# A crystal with a chosen ionisation energy from among sheets that contain arsenic

Among 8 sheets that contain arsenic, we look for an ionisation energy of 5.482 eV, allowing 0.040 eV. Candidates are calculated one after another with PBE in Quantum ESPRESSO 7.5. We start from the band gap of the candidates, as found in earlier calculations.

| candidate | band gap (eV) |
|---|---|
| SbAsN2 | 1.8 |
| As2Se2S | 1.9 |
| As4SeS5 | 2.2 |
| AsN | 1.9 |
| BAs | 0.8 |
| SbAsTe2Se | 0.7 |
| Si4Sn2As3P3 | 1.6 |
| As2S3 | 2.3 |

In earlier results for sheets that contain arsenic, candidates with a larger band gap were mostly those with a higher ionisation energy. This informs which one we try next. We start with As4SeS5, which gives 5.922 eV. The result is above the target. Next is Si4Sn2As3P3, with a smaller band gap of 1.6 eV, giving 5.503 eV. This is the crystal we were after, which completes the search.